Determination of the pressure at which MgMnSe2 (P-4m2) attains a specified density

This record addresses the following question: at which pressure does the density of MgMnSe2 (P-4m2) reach 3.94 g/cm³, within 0.01 g/cm³? The answer is determined by calculations with PBE in the unnamed plane-wave code. Results exist for the settings 0, 0.5, 1 and 1.5 GPa only. Intermediate settings were not computed.

At 0 GPa, the initial calculation yields 3.82 g/cm³.

As pressure raises the density, and the value obtained so far was too low, the search continued with 1 GPa. The result was 3.90 g/cm³.

On a straight line through the last two results, the target lies at approximately 1.50 GPa. At 1.5 GPa, the closest available setting, the value is 3.94 g/cm³.

With this result the target of 3.94 g/cm³ is met within the tolerance, and the search ends.